We need the share of Ge replaced by C that brings the Debye temperature of SiGe (zinc blende) to 381.5 K, within 4.0 K. Runs are made with SevenNet-l3i5 in SevenNet. The run grid is fixed at 0, 25, 50, 75 and 100 %. Points between these settings cannot be run.

Start at 25 %. Result: 392.2 K.
Too high. The direction is not yet known. A probe at 75 % gives 640.9 K.
The last step went the wrong way. Next is 0 %, on the other side. It gives 383.1 K.
This falls within the tolerance, and the search is done.